For TiNiGe (half-Heusler), the question is which share of Ti replaced by Zr yields a lattice parameter a of 5.7277 Å, within 0.0100 Å. The answer is sought through HSE06 calculations performed with the unnamed code. Calculations are available only at the following settings: 0, 25, 50, 75 and 100 %.

The run at 0 % returns 5.6040 Å. An extreme setting was used for the first run, and the resulting value fell short of the target. The remaining settings all lie on one side of it. Of these, 25 % came next and gave 5.6693 Å. The straight line through the previous two results meets the target at about 47 %. Taking the nearest available setting, 50 %, the value obtained is 5.7305 Å. This lies within the tolerance, and the search ends here.